Which of 12 crystals of space group R-3m has a linear thermal expansion coefficient at 300 K of 22.09 ×10⁻⁶/K, within 0.70 ×10⁻⁶/K? I calculated the linear thermal expansion coefficient at 300 K with PET-OMAD-S in UPET, one candidate at a time. For each candidate, the bulk modulus is known from earlier calculations. Here are the values.

```
candidate  bulk modulus (GPa)
Zr2VB6                  241.6
Hf2VB6                  239.8
Bi4Te3                   35.0
NbMo2B6                 271.8
GaAlN2                  252.7
Ti2VB6                  248.5
SnPbSe2                  46.4
LiCoO2                  155.5
MgZnO2                  174.7
CdPbSe2                  57.1
NaTlO2                   77.7
HfTaC2                  268.3
```

Earlier results offer a useful hint for crystals of space group R-3m. Those with a higher bulk modulus mostly have a smaller linear thermal expansion coefficient at 300 K, so I chose with that in mind. First up is SnPbSe2, with a linear thermal expansion coefficient at 300 K of 26.26 ×10⁻⁶/K. Since the value is too high, I chose NaTlO2, with a bulk modulus of 77.7 GPa, which is higher. The result is 20.50 ×10⁻⁶/K. Fitting a straight line to the last two results suggests a bulk modulus of about 69.1 GPa. The nearest remaining candidate, CdPbSe2 with 57.1 GPa, gives 21.07 ×10⁻⁶/K. The window I ended up with runs from 46.4 GPa to 57.1 GPa. That is where the bulk modulus of the crystal I wanted ought to fall, given the rule I followed and the numbers from three runs. But none of the candidates I had yet to try has a bulk modulus inside it. The closest was CdPbSe2, at 21.07 ×10⁻⁶/K.